## Which of the crystals of space group Imm2 has the wanted mean nearest-neighbour distance

The search covers 9 crystals of space group Imm2. The goal is a mean nearest-neighbour distance of 1.674 Å, within 0.010 Å. Each candidate is calculated in turn with PBEsol in GPAW 26.7.0. The candidates and their known mean atomic mass are as follows:

| candidate | mean atomic mass (u) |
|---|---|
| Nb2CN | 52.96 |
| SnC3 | 38.69 |
| TaNbAsP | 94.94 |
| Zr3Hf2SiCN3 | 71.28 |
| Ge2SeS3 | 53.40 |
| Zn5TeSeS3 | 62.97 |
| Al5Cu3Ir | 57.53 |
| CoNiIrSi6 | 53.15 |
| Zn5Te2Se3 | 81.90 |

Among crystals of space group Imm2, those with a higher mean atomic mass mostly have a larger mean nearest-neighbour distance. Earlier results show this. The search uses it.

CoNiIrSi6 goes first and gives 2.327 Å. The result lies above the target. Next is SnC3, with a lower mean atomic mass of 38.69 u. It gives 1.680 Å. This is the crystal sought. The search took two runs.